### Adjustment of the electronic permittivity of MgGeN2 (R-3m) by biaxial strain in the (0001) plane

This entry records the search for the biaxial strain in the (0001) plane at which the electronic permittivity of MgGeN2 (R-3m) reaches 6.370, within 0.030. Each run is a PBEsol calculation performed in VASP. Calculations are available only at the following settings: -2, -1, 0, +1 and +2 %.

The first run, at 0 %, gives 6.227.

Being too low, this value calls for a second run, since the direction cannot be inferred from one point. At +2 % the result is 6.530.

A straight line through the last two runs reaches the target at about +0.9 %. The nearest available setting is +1 %, which gives 6.370.

The search concludes after three runs: at +1 % the 6.370 target is met, with 6.370.